Target: a mean nearest-neighbour distance of 3.337 Å, within 0.020 Å, among 11 crystals that contain potassium. Candidates are computed one by one using SevenNet-0+D3(BJ) in SevenNet 0.13.0. Listed below is the mean atomic mass of each candidate, already known:

| candidate | structure | mean atomic mass (u) |
|---|---|---|
| KTaO2 | P6_3/mmc | 63.0 |
| KTaO3 | R-3 | 53.6 |
| KLaSn2O6 | P4/mmm | 51.1 |
| KClO4 | F-43m | 23.1 |
| KNaF2 | R-3m | 25.0 |
| RbK3Na4Te4 | P-43m | 67.1 |
| K3NaTe2O8 | P-3m1 | 37.4 |
| KBrO3 | R3m | 33.4 |
| KYSO | Pmm2 | 44.0 |
| KLiTaNbO6 | R3 | 41.6 |
| KLaZr2O6 | P4/mmm | 45.6 |

Following earlier results for crystals that contain potassium, in which a higher mean atomic mass mostly came with a larger mean nearest-neighbour distance, the choice is made accordingly. Starting with KYSO, the mean nearest-neighbour distance comes out as 2.419 Å. Below the target, hence RbK3Na4Te4 next, whose mean atomic mass of 67.1 u is higher. Result: 3.338 Å. The target, 3.337 Å, is met within tolerance, so the search ends with this crystal after two runs.